Goal: a volume per atom of 27.488 Å³ for BiSBr (Pnma), within 0.007 Å³, by choosing the strain along [010] under uniaxial stress. Method: r2SCAN+D3(BJ), run in VASP 6.6.1. Only the settings 0, +0.75, +1.5 and +2.25 % are open to us.

The search starts at 0 %, which gives 27.367 Å³.

At this point the value is too low. A known fact helps here: stretching a crystal usually gives it more volume. It points the search toward +1.5 %. The value for +1.5 % is 27.474 Å³.

The last step went the right way but not far enough. So the next run is at +2.25 %, further on. It gives 27.508 Å³.

No available setting meets the target of 27.488 Å³. The neighbours +1.5 % and +2.25 % bracket it. Both results miss by more than the tolerance. The nearer one is +1.5 %, at 27.474 Å³. Between the two, a straight line crosses the target near +1.81 %.